**Tuning the lattice parameter c of In2AsP (P-4m2) by share of In replaced by Al**

The question is which share of In replaced by Al brings the lattice parameter c of In2AsP (P-4m2) to 6.018 Å, within 0.030 Å. Each run uses PBE in VASP. The search is limited to runs at 0, 25, 50, 75 and 100 %.

At 25 %, the result is 5.946 Å.

This is below the target. To find the direction, a second run follows at 0 %, giving 6.085 Å.

The search ends without a match. The target of 6.018 Å falls between the results for 0 % and 25 %, both outside tolerance. 0 % comes closest with 6.085 Å, and linear interpolation puts the target at about 12 %.